**A search among crystals with the half-Heusler structure for a chosen maximum zone-centre phonon frequency without LO shift**

We looked for a crystal with a maximum zone-centre phonon frequency without LO shift of 202.5 cm⁻¹, within 3.0 cm⁻¹, among 9 crystals with the half-Heusler structure. Each candidate was calculated in turn with r2SCAN in VASP 6.6.1.

The table below lists the mean nearest-neighbour distance of the candidates, taken from earlier calculations.

| candidate | mean nearest-neighbour distance (Å) |
|---|---|
| YNiBi | 2.796 |
| PtIrSi | 2.444 |
| MnPtSi | 2.523 |
| MnHgSi | 2.703 |
| ZrPtGe | 2.672 |
| ScInSn | 2.980 |
| ZrIrSb | 2.742 |
| MnGaPt | 2.590 |
| AlInPt | 2.675 |

Among crystals with the half-Heusler structure, a larger mean nearest-neighbour distance had mostly gone with a lower maximum zone-centre phonon frequency without LO shift in earlier results. The choice of candidates followed this trend.

The first crystal calculated was ZrPtGe. Its maximum zone-centre phonon frequency without LO shift came out at 212.0 cm⁻¹.

As the value was above the target, MnHgSi was calculated next, having a larger mean nearest-neighbour distance, 2.703 Å. It gave 200.0 cm⁻¹.

It was thus the crystal that had been looked for, with a result matching the target of 202.5 cm⁻¹.